# Finding the biaxial strain in the (001) plane that gives ZrSnO4 (C2) the right volume per atom

To settle which biaxial strain in the (001) plane yields a volume per atom of 25.407 Å³ for ZrSnO4 (C2), within 0.030 Å³, a series of r2SCAN calculations was run in VASP 6.6.1. Because runs can only be performed at 0, +0.5, +1 and +1.5 %, the question comes down to choosing among these settings.

The first run, at +1 %, gives 25.161 Å³.

So far the result is too low. Physics offers a guide here: stretching a crystal usually gives it more volume. Following that hint, the next run uses +1.5 % and yields 25.424 Å³. That falls inside the tolerance, which brings the search to a close.